The task is to find, among 11 crystals of four elements, a crystal whose minimum direct gap is 3.3 eV to within 0.1 eV. Each candidate is calculated in turn with r2SCAN, using VASP. The crystal structures used here had been relaxed beforehand with rev-vdW-DF2.

We can use the mean atomic mass, which is already known for all candidates, and which the table below lists.

| candidate | structure | mean atomic mass (u) |
|---|---|---|
| WMo3Te6Se2 | P3m1 | 116 |
| ScGe2SbTe5 | P3m1 | 106 |
| VPb3PO8 | R3m | 64 |
| TaPb3PO8 | R3m | 74 |
| PtSn2Se5S | Cm | 95 |
| HfPtSe2S2 | Pm | 99 |
| WMoTe2S2 | P3m1 | 100 |
| Mg2CdSn5Se8 | Pm | 87 |
| ZrHf2Pb3O9 | P4mm | 81 |
| W2Mo2Te7S | Cm | 124 |
| NbPb3PO8 | R3m | 67 |

Since earlier results for crystals of four elements show that those with a higher mean atomic mass mostly have a smaller minimum direct gap, we let the mean atomic mass guide our choice.

We start with VPb3PO8, whose minimum direct gap comes out as 3.5 eV. Too high. A crystal with a higher mean atomic mass should bring us closer, so we try NbPb3PO8 with 67 u, which gives 3.3 eV. With this result the search is over, because this crystal is the one being sought.